Selecting a candidate by formation energy from crystals of four elements

Question: which of 10 crystals of four elements has a formation energy of −0.852 eV/atom, within 0.100 eV/atom? The formation energy is calculated for one candidate at a time with r2SCAN in GPAW 26.7.0. Already available for all candidates is the mean atomic mass, shown below.

```
candidate           mean atomic mass (u)
Ta2Nb4AsP5 (Cm)                     80.3
LaCrTeO6 (P-31m)                    46.1
Sc2AlInO6 (Cm)                      32.8
BaSrTi2O6 (I4mm)                    41.7
AlInCo4B4 (Cmmm)                    42.1
HfTiTa2N4 (P2/m)                    80.5
Al2InSbAs2 (Imm2)                   73.4
Fe5Ni2Pd2Pt (P4mm)                  80.5
SbAs2Te2S (P-3m1)                   93.1
Lu3Al4InO12 (R3)                    47.0
```

As earlier results for crystals of four elements show, a higher mean atomic mass usually means a higher formation energy. Candidates are chosen with this in mind.

1. Fe5Ni2Pd2Pt was calculated first and gives −0.132 eV/atom.
2. The value is above target. A lower mean atomic mass should help, so Al2InSbAs2 (mean atomic mass 73.4 u) was run next and gives −0.424 eV/atom.
3. Too high. Moving to a lower mean atomic mass, the next candidate is Lu3Al4InO12 (47.0 u), which gives −3.267 eV/atom.

Search status: closed without a match. Based on the results so far and the rule guiding the search, the wanted crystal should have a mean atomic mass between 47.0 u and 73.4 u. None of the untried candidates falls in that range. The closest result was that of Al2InSbAs2, at −0.424 eV/atom.